Finding the biaxial strain in the (100) plane that gives BaZrS3 (Pnma) a chosen mean nearest-neighbour distance

The task is to find the biaxial strain in the (100) plane at which BaZrS3 (Pnma) has a mean nearest-neighbour distance of 2.6380 Å, within 0.0008 Å, using PBEsol in the unnamed plane-wave code. Calculations are available only at 0, +1, +2 and +3 %.

Starting at 0 %, the value is 2.6317 Å.

The value so far is too low. Since stretching a crystal usually moves its atoms apart, the next setting is +1 %, which gives 2.6375 Å. This meets the target of 2.6380 Å within the tolerance after two runs.